### Solution sheet: lattice parameter a of crystals of space group Fm-3m that contain oxygen

Task: among 15 crystals of space group Fm-3m that contain oxygen, find one with a lattice parameter a of 8.4593 Å, within 0.0300 Å. Each candidate is calculated in turn with PBE in VASP 6.6.1.

Each candidate's mean atomic mass is known in advance. It is given below.

```
candidate,mean atomic mass (u)
LiOsSi2O6,35
NaLuZr2O6,48
Sr2ZnWO6,52
Ba2YNbO6,55
LiOsSn2O6,53
V2CdO6,34
LiOsGe2O6,44
Sr2ZrGeO6,44
Ba2NaReO6,58
MgPb2TeO6,66
NaZr2BiO6,51
BaCaSn2O6,51
Ba2CaIrO6,60
HfTiPb2O6,74
Mg2ScTaO6,37
```

Earlier results for crystals of space group Fm-3m that contain oxygen show that a higher mean atomic mass mostly goes with a larger lattice parameter a. We use this to choose. The calculation for Sr2ZrGeO6 comes first. It gives a lattice parameter a of 8.0040 Å. This is too low, so we need a higher mean atomic mass. Ba2CaIrO6 has 60 u. Its result is 8.4665 Å. This is the crystal we were looking for.